We seek the strain along [0001] under uniaxial stress for which the volume per atom of LaCu2 (P6/mmm) equals 19.83 Å³ within 0.01 Å³. The calculations are done with PBEsol using the unnamed plane-wave code. The set of possible settings was limited to 0, +0.8, +1.6 and +2.4 %.

At +2.4 %, the calculation yields 19.98 Å³. The result so far is too high. It is known that stretching a crystal usually gives it more volume. The next run therefore uses +1.6 %. It gives 19.91 Å³. Fitting a straight line to the last two runs points to about +0.69 %. We take +0.8 % as the nearest option. The result is 19.84 Å³. This is close enough to the target value of 19.83 Å³. The search therefore ends.